**Tuning the effective hole mass of CO2 (Cmce) by pressure**

At which pressure does the effective hole mass of CO2 (Cmce) reach 2.52 mₑ, within 0.02 mₑ? rVV10 calculations in the unnamed plane-wave code answer this. The answer is limited to the computed settings, which are 0, 0.5, 1 and 2 GPa.

Starting at 0 GPa, the run gives 2.77 mₑ. Because the first run, at the end of the range, gave too high a value, all remaining candidates lie on one side. The next is 1 GPa, with a result of 2.52 mₑ. This is within the tolerance of the target, and the search ends after two runs.